Search for a target volume per atom among crystals that contain lanthanum

This section searches 12 crystals that contain lanthanum for a volume per atom of 13.30 Å³, with a tolerance of 0.60 Å³. The volume per atom of each candidate is computed in turn with MACE at the MACE-MPA-0 level. For all candidates the mean atomic mass is known in advance. The values are:

```
candidate,structure,mean atomic mass (u)
LaNi4Au,P-6m2,95.1
LaNbSe4,I4_1/a,91.3
LaAlO3,C2/m,42.8
La2ScAlO6,P-6m2,44.6
LaRu3B2,P6/mmm,77.3
LaBiS3,P3m1,88.8
La2Zn4AsPC2,P4mm,66.9
LaScB4C4,P4/m,27.5
LaYCu2O4,P2/m,52.4
LaSn2Pb,P4/mmm,145.9
La2YSc3O9,P4/mmm,43.0
La2ScNiO6,P4/mmm,47.7
```

Earlier results for crystals that contain lanthanum show that those with a higher mean atomic mass mostly have a larger volume per atom. This was used to guide the choice.

The first calculation is for La2Zn4AsPC2 and gives 18.71 Å³.

The value is above the target, and La2YSc3O9, with a lower mean atomic mass of 43.0 u, is tried next. It gives 13.33 Å³.

Since the result agrees with 13.30 Å³, this crystal is the one that was looked for.